This search examines 13 crystals of space group P3m1 that contain nitrogen for a formation energy of −0.91 eV/atom, with a tolerance of 0.04 eV/atom. Each candidate is calculated individually with PBEsol, using VASP. The table below lists the volume per atom of the candidates, taken from earlier calculations.

```json
[
  {"candidate": "Al3SbAsN", "volume per atom (Å³)": 19.8},
  {"candidate": "Ga3In2AsN6", "volume per atom (Å³)": 13.2},
  {"candidate": "Ti2SnCN2", "volume per atom (Å³)": 10.6},
  {"candidate": "TiNbMoN3", "volume per atom (Å³)": 9.9},
  {"candidate": "Al2GaSbAs2N2", "volume per atom (Å³)": 18.6},
  {"candidate": "Al3Ga4BAs4N4", "volume per atom (Å³)": 15.6},
  {"candidate": "Al2GaPN2", "volume per atom (Å³)": 13.6},
  {"candidate": "In3TlN4", "volume per atom (Å³)": 16.0},
  {"candidate": "AlB3N4", "volume per atom (Å³)": 7.0},
  {"candidate": "Ti2Mo2CN3", "volume per atom (Å³)": 9.8},
  {"candidate": "Al3Ga2InN6", "volume per atom (Å³)": 11.6},
  {"candidate": "Al5GaN6", "volume per atom (Å³)": 10.6},
  {"candidate": "TaMo2CN2", "volume per atom (Å³)": 10.3}
]
```

Since earlier results for crystals of space group P3m1 that contain nitrogen show a higher formation energy mostly where the volume per atom is larger, the candidates are chosen with this in view.

The first candidate is Al3SbAsN, with a calculated formation energy of −0.20 eV/atom.

The value is above the target. A smaller volume per atom is therefore sought, and Ga3In2AsN6 (13.2 Å³) is calculated next, giving −0.08 eV/atom.

Against the expected tendency, Ga3In2AsN6 gives a value further from the target. This shows that the volume per atom alone does not determine the outcome, and the search proceeds. As the result exceeds the target, the next candidate should have a smaller volume per atom. AlB3N4, at 7.0 Å³, is chosen and yields −1.11 eV/atom.

Since the result is too low, the search moves to a larger volume per atom. The candidate Ti2Mo2CN3, whose volume per atom is 9.8 Å³, gives −0.90 eV/atom.

Accordingly, this is the crystal sought, and the search is concluded.